**Searching crystals of space group P3m1 for a chosen Debye temperature**

Using SevenNet-0 in SevenNet, we will calculate the Debye temperature of 12 crystals of space group P3m1 one by one until we find one at 105 K, allowing a deviation of 20 K.

Here is the volume per atom of every candidate, taken from earlier calculations:

```
candidate,volume per atom (Å³)
EuSnAsN,23.4
AlIn2Sb2As,32.1
Hg3TeS2,30.2
PtRhRu2,14.5
TaNb3CN3,13.7
Al3CoCu,14.2
AlCuAg,15.2
Ta2NbVC2,13.5
Zn2Cd2SeS3,23.9
Sc3Al2InN6,13.5
Si7GeC8,10.7
MnFe2Ni,10.7
```

Among crystals of space group P3m1, those with a larger volume per atom have mostly shown a lower Debye temperature in earlier results. That rule guides the choice here. Starting with AlCuAg, the calculation yields 230 K. The value lies above the target. A crystal with a larger volume per atom is therefore next: EuSnAsN, whose volume per atom is 23.4 Å³. It gives 106 K. Here we have found the crystal we wanted, after two runs.